I want the biaxial strain in the (110) plane at which the strain normal to the plane of TaCu3S4 (P-43m) reaches 1.20 %, within 0.20 %. I calculate it with PBEsol in VASP. Only -3, -1.5, +1.5 and +3 % can be computed, so I stay with those.

Starting point +1.5 %. Result: -1.01 %.

Current result: too low. Because a crystal that is stretched in a plane usually gets thinner across it, the next setting is -1.5 %. It gives 1.07 %.

That meets the target of 1.20 %, and I end the search.